We want the biaxial strain in the (0001) plane at which Ti2NbN3 (P-3m1) has a density of 6.40 g/cm³. A deviation of up to 0.01 g/cm³ is acceptable. The calculations use PET-OMat-S in UPET. The calculations are limited to the settings -1.5, -1, -0.5 and 0 %.

We begin at 0 %. The result is 6.33 g/cm³. Physics helps here: stretching a crystal usually lowers its density. The current value is too low. So we move to −1 %. Its result is 6.40 g/cm³. The result agrees with the target 6.40 g/cm³ within the tolerance. We stop after two runs.